Problem: which of 8 films that contain sodium has a work function of 3.918 eV within 0.008 eV? The work function is calculated one candidate at a time with LDA in GPAW 26.7.0. The table lists the mean nearest-neighbour distance of each candidate as obtained in earlier calculations.

```
candidate        crystal structure                    film  mean nearest-neighbour distance (Å)
NaNbSeS(11-20)               P-6m2                   5.1 Å                                 2.52
NaTiAsCl(11-20)                R3m                   5.2 Å                                 2.47
NaAlSi(100)                 P4/nmm                   6.1 Å                                 2.67
Na3Pb2(010)                   Cmmm                  10.6 Å                                 3.19
Na2ZnAlSi2(100)                  –  8 Å, Zn at the surface                                 2.64
Na2AlTlSi2(100)                  –  8 Å, Tl at the surface                                 2.70
NaZn2Ga2(100)               I4/mmm                   4.0 Å                                 2.56
Na2AlSi2Sn(100)                  –  8 Å, Sn at the surface                                 2.69
```

Among films that contain sodium, a larger mean nearest-neighbour distance has in earlier results mostly gone with a smaller work function. The choice of candidates follows this rule. Na3Pb2(010) is calculated first. Its work function is 3.226 eV. Since the value lies below the target, Na2ZnAlSi2(100) is chosen for its smaller mean nearest-neighbour distance of 2.64 Å. It yields 4.025 eV. A straight line through the last two results puts the target at a mean nearest-neighbour distance of about 2.71 Å. Of the crystals left, Na2AlTlSi2(100) comes nearest, with 2.70 Å, and gives 3.924 eV. This is the crystal sought. The search is complete after three runs.